At which share of O replaced by P does the distance to the site's neighbours of TaInO4 (P2/c) reach 2.4278 Å, within 0.0030 Å? Calculations with r2SCAN in the unnamed code answer this. Calculations can be run at 0, 3.12, 6.25 and 12.5 % only.

At 0 % the result is 2.0808 Å. The result of the first run, made at an end of the range, is too low. Only settings on one side are left, and 6.25 % comes next, giving 2.4348 Å. The target lies between the results at 0 % and 6.25 %, so 3.12 % is next. It gives 2.4281 Å. This meets the target within the tolerance. The search ends after three runs.